### A crystal with a chosen lattice parameter a from among crystals of space group Pm-3m

This search covers 10 crystals of space group Pm-3m and targets a lattice parameter a of 4.3442 Å within 0.0200 Å. The lattice parameter a is calculated for each candidate in turn, with r2SCAN-L in VASP.

The candidates and their known mean atomic mass are as follows.

| candidate | mean atomic mass (u) |
|---|---|
| HfV3C4 | 47.4 |
| Hf3TaC4 | 95.6 |
| Ti3TaC4 | 46.6 |
| MgCu3O4 | 34.9 |
| Ti3AlN | 36.9 |
| Cd8CuPt3 | 129.0 |
| Sc3AlO | 35.6 |
| Sc3GaO | 44.1 |
| Zr3TaC4 | 62.8 |
| TaNb3C4 | 63.5 |

For crystals of space group Pm-3m, earlier results suggest that the lattice parameter a is mostly larger where the mean atomic mass is higher, and the search follows this trend.

The first candidate is Cd8CuPt3, with a lattice parameter a of 6.4084 Å. To bring the value down, the search moves to a lower mean atomic mass and takes MgCu3O4 (34.9 u), which gives 4.2086 Å. A straight line through the last two results puts the target at a mean atomic mass of about 40.7 u. The closest remaining candidate is Sc3GaO (44.1 u), which gives 4.3377 Å. With this result the crystal meets the target of 4.3442 Å, and we stop after three runs.